### Setting the density of Hf2Ti2C3N (R3m) by varying the pressure

For Hf2Ti2C3N (R3m), the density depends on the pressure. The aim is a density of 9.475 g/cm³, within 0.020 g/cm³. We calculate it with MACE-MPA-0 in MACE. Only the settings 0, 3, 6 and 12 GPa can be computed. Values between them are not available.

The first run, at 0 GPa, gives 9.279 g/cm³. The current value is too low. We recall that pressure raises the density. This points to 3 GPa as the next setting, and the calculation gives 9.385 g/cm³. On a linear estimate, the target lies at about 5.5 GPa. The nearest setting we can use is 6 GPa. There the value is 9.487 g/cm³. This is within the tolerance. No further run is needed.

The runs described so far are gathered in the table below, in their original order.

```
pressure (GPa)  density (g/cm³)
0                         9.279
3                         9.385
6                         9.487
```